**RuSbAs (Pmn2_1): matching a target in-plane stress by varying the biaxial strain in the (010) plane**

We searched for the biaxial strain in the (010) plane that gave RuSbAs (Pmn2_1) an in-plane stress of -5.53 GPa, within 0.50 GPa. The calculations used PET-OMat-S in UPET. We could run the calculations at -2, -1, +1 and +2 % and at no other settings.

A first run at +1 % came out at 2.15 GPa. We had a value that was too high. The physics was clear: more stretching needs more tensile stress. So -2 % came next. Its result was -5.75 GPa. The result was close enough to the target of -5.53 GPa. The search ended after two runs. By interpolation, exactly -5.53 GPa corresponded to about -1.92 %.